Finding the pressure at which K2Te (antifluorite) reaches a set mean nearest-neighbour distance

This search concerns K2Te (antifluorite): which pressure gives a mean nearest-neighbour distance of 3.36 Å, within 0.01 Å? Each run is a PBE+D4 calculation in CP2K. We can only run the calculations at 0, 1.5, 3 and 4.5 GPa.

At 1.5 GPa, the first result is 3.44 Å.

The current value is too high. From physics, pressure usually brings the atoms closer together. That points us to 3 GPa, and the run gives 3.36 Å. That is within the tolerance, and the search ends after two runs.